**Determination of the pressure that yields a prescribed lattice parameter c in PtRu (WC type)**

Calculations with rev-vdW-DF2 in CP2K are used to find the pressure for which PtRu (WC type) attains a lattice parameter c of 4.386 Å, to within 0.002 Å. The settings considered here are restricted to 0, 2, 4, 6 and 8 GPa.

An initial run is made at 0 GPa and results in 4.418 Å. It is known that pressure usually shortens the lattice parameters. With the current value too high, the calculation was therefore repeated at 4 GPa, which yielded 4.402 Å. A straight line through the last two runs reaches the target at about 8.0 GPa. The nearest available setting, 8 GPa, gives 4.386 Å. The result is therefore sufficiently close to the target of 4.386 Å, and no further runs were needed.